A hunt through crystals that contain tin for a given transverse speed of sound

Which of 14 crystals that contain tin has a transverse speed of sound of 4.46 km/s, within 0.08 km/s? We calculate the transverse speed of sound for one candidate at a time, with r2SCAN in GPAW 26.7.0.

The table below gives the mean atomic mass of each candidate, which is known in advance.

| candidate | mean atomic mass (u) |
|---|---|
| NaSnSb (P6_3mc) | 87.8 |
| KSnP (P6_3mc) | 62.9 |
| CaSn3Se4 (Pm-3m) | 89.0 |
| In2CdSnP4 (I-42m) | 73.1 |
| CsSnI3 (cubic perovskite) | 126.5 |
| Ga2CdSnAs4 (I-42m) | 83.8 |
| GeSnS2 (P4/mmm) | 63.9 |
| YSn3 (Cu3Au type) | 111.3 |
| Si7Sn (P-43m) | 39.4 |
| SnC (zinc blende) | 65.4 |
| Li2CuSn (F-43m) | 49.0 |
| SiSn (P3m1) | 73.4 |
| KSnAs (P6_3mc) | 77.6 |
| Rb2SnCl6 (Fm-3m) | 55.8 |

A rule of thumb guides the next pick. In earlier results for crystals that contain tin, those with a higher mean atomic mass mostly have a lower transverse speed of sound.

The search begins with NaSnSb. The calculation gives 1.84 km/s.

To bring the value up, we need a lower mean atomic mass. Li2CuSn has 49.0 u and gives 2.65 km/s.

That falls short. Next is Si7Sn, whose mean atomic mass is lower at 39.4 u. The calculation yields 4.45 km/s.

The answer is Si7Sn. Its result, 4.45 km/s, meets the target after three runs.